Which of the 8 crystals that contain silicon has a maximum zone-centre phonon frequency without LO shift of 829 cm⁻¹, give or take 20 cm⁻¹? I checked one candidate at a time with WC calculations in GPAW 26.7.0.

I have listed the volume per atom for every candidate below, as known from earlier calculations.

```json
[
  {"candidate": "TiSiO4", "structure": "Cmmm", "volume per atom (Å³)": 9.171},
  {"candidate": "SiC", "structure": "wurtzite", "volume per atom (Å³)": 10.400},
  {"candidate": "BaSi2", "structure": "P4_332", "volume per atom (Å³)": 24.913},
  {"candidate": "BeCdSi2As4", "structure": "I-4", "volume per atom (Å³)": 21.231},
  {"candidate": "SiSn", "structure": "zinc blende", "volume per atom (Å³)": 26.929},
  {"candidate": "SiPb2O4", "structure": "I4/mmm", "volume per atom (Å³)": 12.739},
  {"candidate": "TaPtSi", "structure": "half-Heusler", "volume per atom (Å³)": 17.649},
  {"candidate": "SiGe", "structure": "wurtzite", "volume per atom (Å³)": 21.409}
]
```

For crystals that contain silicon, previous results suggest that the volume per atom and the maximum zone-centre phonon frequency without LO shift mostly move in opposite directions. Candidates with a larger volume per atom should therefore have a lower maximum zone-centre phonon frequency without LO shift, and I chose on that basis. Starting with TaPtSi, I got a maximum zone-centre phonon frequency without LO shift of 246 cm⁻¹. To bring the value up, I chose TiSiO4, with a smaller volume per atom of 9.171 Å³, and it gave 848 cm⁻¹. That matches the target of 829 cm⁻¹, so the search among the crystals ended here after two runs.